Finding the biaxial strain in the (0001) plane at which TiAl3C3 (P6_3/mmc) reaches a given in-plane stress

Problem: find the biaxial strain in the (0001) plane for which the in-plane stress of TiAl3C3 (P6_3/mmc) equals -10.74 GPa within a tolerance of 1.00 GPa. Calculations use MACE-MPA-0 in MACE. Consider only -2, -1, +1 and +2 %, since runs at any other setting are not possible here.

At +1 %, the calculation yields 4.56 GPa. The current result is too high. It is known that more stretching needs more tensile stress. The search therefore moves to -1 %, which gives -5.07 GPa. From the last two runs, a linear estimate gives -2.2 %. The run at the nearest setting, -2 %, yields -10.65 GPa. This lies within the tolerance, and the search ends.